The aim is to find the biaxial strain in the (100) plane at which Rb6Br5Cl (C2/m) has a volume per atom of 35.597 Å³, within 0.050 Å³. The runs use MACE-MPA-0 in MACE 0.3.16. Calculations are available only at -1, -0.5, 0, +0.5 and +1 %.

The search starts at 0 %. This gives 35.982 Å³. The result so far was too high. Since stretching a crystal usually gives it more volume, the next run used -1 %. It gave 35.498 Å³.

Since the target lies between the values at -1 % and 0 %, the next setting is -0.5 %. It yields 35.739 Å³. The search ended without a suitable setting. The settings -1 % and -0.5 % are neighbours, and the target lies between their results. Neither result is within the tolerance. The closest is -1 %, with 35.498 Å³. Linear interpolation places the target of 35.597 Å³ at about -0.79 %.